Finding the pressure that gives Zr2Co2SbP (R3m) a target density

For Zr2Co2SbP (R3m), I searched for the pressure that brings the density to 7.513 g/cm³ ± 0.010 g/cm³. All runs used PBE in GPAW. My runs are restricted to a fixed set of settings, namely 0, 1.5, 3 and 4.5 GPa.

I started at 0 GPa and obtained 7.307 g/cm³. The last value was too low. Because pressure raises the density, I chose 3 GPa for the next run, and it gave 7.450 g/cm³.

A straight line through the last two runs reaches the target at about 4.3 GPa. The nearest available setting is 4.5 GPa, which gave 7.518 g/cm³. The result lies within the tolerance of the target, so no further runs are needed.